Crystals of space group Cmcm screened for a target minimum optical phonon frequency

The question addressed here is which of 8 crystals of space group Cmcm reaches a minimum optical phonon frequency of 109.0 cm⁻¹, with a tolerance of 3.0 cm⁻¹. It is answered by calculating the minimum optical phonon frequency with PET-OMat-S in UPET 0.3.1, candidate by candidate. Previous calculations give the following values of the bulk modulus for the candidates.

```
candidate  bulk modulus (GPa)
Nb3GeN                 201.34
FeCo6Pt                164.04
K4Bi3                   12.60
HfTa2C3                284.19
Ta2WC3                 323.75
FeNi6Pt                188.88
Ge3Pb                   45.12
Co3SiGe                182.90
```

For crystals of space group Cmcm, previous results show a tendency for the minimum optical phonon frequency to be higher where the bulk modulus is higher. This is used to guide the search.

For the first candidate, Co3SiGe, the calculation yields 86.9 cm⁻¹. With the value too low, HfTa2C3 is chosen next for its higher bulk modulus of 284.19 GPa. The calculation returns 132.4 cm⁻¹. A straight line through the last two results puts the target at a bulk modulus of about 232.10 GPa. Among the remaining candidates, Nb3GeN comes nearest, with 201.34 GPa, and it gives 110.2 cm⁻¹. This lies within the tolerance around the target of 109.0 cm⁻¹, so this crystal is the one sought. The search required three runs.